Searching crystals of space group R3m for one with a wanted density

I looked for a crystal with a density of 3.971 g/cm³, within 0.200 g/cm³, among 12 crystals of space group R3m, working through them one at a time with MACE-MPA-0 in MACE 0.3.16. Below is a table of the candidates with their mean atomic mass, known in advance.

```
candidate	mean atomic mass (u)
Al4In3As3P4	57
ScGa3B3	41
LuTlTeSe	146
Mn3Ni2Pd2	71
Zn4HgS5	62
Ga5SbP4	59
Si3SnO8	28
InFeNiO4	42
Ga4CdAs4Se	77
GeSnPb6C6	108
SrCaIr3O8	64
Si2GeSn2	73
```

Since earlier results for crystals of space group R3m show that a higher mean atomic mass mostly comes with a higher density, I let this guide the choice. For Si3SnO8, the first one I calculated, the result was 2.318 g/cm³. The value fell short, so I went on to Al4In3As3P4, whose mean atomic mass of 57 u is higher. It came out at 3.934 g/cm³. This is therefore the crystal the search was meant to find, reached after two runs.